## Finding the share of Mo replaced by Ta that gives WMo (Ama2) the wanted formation energy

Which share of Mo replaced by Ta gives WMo (Ama2) a formation energy of 0.10 eV/atom, within 0.01 eV/atom? Calculations with PET-OMat-S in UPET will tell us. Here the choice is fixed in advance: a run is possible at 0, 25, 50, 75 and 100 % and at no other setting.

Our first run is at 75 %, and it returns 0.07 eV/atom. Since the value is below the target and one run doesn't show the direction, we add a second run at 50 %, which gives 0.08 eV/atom. Still short of the target after that step, so the next run goes further, to 0 %. It gives 0.13 eV/atom. Drawing a straight line through these two points, the target falls at roughly 30 %. We go to 25 %, the closest setting we can use, and get 0.10 eV/atom. That is within the tolerance, so we stop.